**Mean nearest-neighbour distance across crystals of space group C2/m: progress toward a match**

Which of 9 crystals of space group C2/m has a mean nearest-neighbour distance of 2.80 Å, within 0.01 Å? To answer this, we calculated the mean nearest-neighbour distance of the candidates one at a time, with PBE+D3(BJ) in GPAW 26.7.0. We started from the known mean atomic mass of all candidates, given in the table below.

```
candidate  mean atomic mass (u)
CuBiCl4                   69.05
Sb2Te2Se                 115.54
InAuCl4                   75.60
YCBr                      60.27
PtSnS4                    73.67
CuAsCl4                   46.71
AlCuI4                    99.69
CuSbCl4                   54.52
GaTe                      98.66
```

Within crystals of space group C2/m, earlier results show the mean atomic mass and the mean nearest-neighbour distance rising together for the most part, with a higher mean atomic mass mostly meaning a larger mean nearest-neighbour distance, and this informed the order of the search.

For YCBr, the first candidate, the mean nearest-neighbour distance turned out to be 2.17 Å.

Since the value lay below the target, the next candidate was Sb2Te2Se, which has a higher mean atomic mass of 115.54 u, and its calculation returned 2.80 Å.

This is the crystal that was sought, so the search ended here after two runs.